## Finding the pressure that gives MgGa2O4 (spinel) a target volume per atom

For MgGa2O4 (spinel), we search for the pressure that gives a volume per atom of 10.724 Å³ within 0.020 Å³, using CHGNet 0.3.0 in the chgnet package. A run is possible at 0, 1.5, 3 and 6 GPa, and at no setting in between or beyond.

A first run at 3 GPa returns 10.587 Å³.

The current value is too low, and pressure lowers the volume per atom. The search therefore continues with 0 GPa, where it finds 10.791 Å³.

Drawing a straight line through the last two results, we expect the target at about 1.0 GPa. The run at 1.5 GPa, the nearest option, yields 10.683 Å³.

No setting meets the target. The results at 0 GPa and 1.5 GPa, two neighbouring settings, bracket 10.724 Å³, but neither lies within the tolerance. The closest is 1.5 GPa, with 10.683 Å³, and a straight line between the two results reaches the target at about 0.9 GPa.